I looked for the isotropic strain at which Cu3SbSe4 (I-42m) has an energy above the undeformed crystal of 21 meV/atom, within 2 meV/atom. The runs used PBEsol in the unnamed plane-wave code. The calculations can only be done at +0.75, +1.5, +2.25 and +3 %, so those are the values to pick from.

I started at +1.5 %. That gave 9 meV/atom. We are too low at this point. It is known that the energy rises as the crystal is deformed further. That points to +2.25 %, which gives 20 meV/atom. This lies within the tolerance of the target. The search took two runs.